Among 12 crystals of four elements, one with a mean nearest-neighbour distance of 2.2143 Å, within 0.0500 Å, was sought. Candidates were calculated one after another with PBEsol, using VASP.

The following table gives the known mean atomic mass of each candidate.

```json
[
  {"candidate": "Rb2LuAgI6 (Fm-3m)", "mean atomic mass (u)": 122},
  {"candidate": "SiGe5SnC5 (Pm)", "mean atomic mass (u)": 48},
  {"candidate": "Ba2HfNbO6 (P4/mmm)", "mean atomic mass (u)": 64},
  {"candidate": "Y2Mn2AlSb (Amm2)", "mean atomic mass (u)": 73},
  {"candidate": "Hf2NbGeO8 (C2/m)", "mean atomic mass (u)": 54},
  {"candidate": "MnCoCuPt (Pmmm)", "mean atomic mass (u)": 93},
  {"candidate": "Y4BiAsO4 (C2/m)", "mean atomic mass (u)": 70},
  {"candidate": "Sn2Pb2Te3Se (I4/mmm)", "mean atomic mass (u)": 139},
  {"candidate": "Ba3SrSn2O8 (Amm2)", "mean atomic mass (u)": 62},
  {"candidate": "Mg2ZnCdTe4 (Pm)", "mean atomic mass (u)": 92},
  {"candidate": "AlSbAsP (Pmm2)", "mean atomic mass (u)": 64},
  {"candidate": "B5Sb2AsN2 (C2)", "mean atomic mass (u)": 40}
]
```

For crystals of four elements, earlier results indicated that the mean nearest-neighbour distance was mostly larger where the mean atomic mass was higher. This rule guided the search. The search began with MnCoCuPt, which gave 2.5635 Å. Too high. The search moved to a lower mean atomic mass and chose Y2Mn2AlSb, at 73 u, which gave 2.7356 Å. Contrary to the rule of thumb, Y2Mn2AlSb gave a value further from the target. The mean atomic mass alone did not decide the outcome. A candidate with a lower mean atomic mass was needed because the result was too high. B5Sb2AsN2, with 40 u, gave 1.7845 Å. Drawing a straight line through the previous two results pointed to a mean atomic mass of about 55 u. Among those left, Hf2NbGeO8 (54 u) was closest. Its result was 2.1103 Å. Taking a linear estimate through the two latest results, the target corresponded to a mean atomic mass of about 58 u. Ba3SrSn2O8 came nearest with 62 u and gave 2.2016 Å. As this crystal met the target of 2.2143 Å, it was taken as the result of the search.